To find the biaxial strain in the (001) plane at which Ta2O5 (Cmmm) has a maximum zone-centre phonon frequency without LO shift of 796.62 cm⁻¹ (within 5.00 cm⁻¹), I ran PBE calculations in the unnamed plane-wave code. The set of possible settings is fixed: 0, +0.75, +1.5 and +2.25 %.

The first run, at 0 %, gives 827.09 cm⁻¹. The first result, taken at the outermost setting, exceeded the target. The search can only move one way from there, so +0.75 % followed, giving 795.70 cm⁻¹. With this result inside the tolerance, the search is complete after two runs.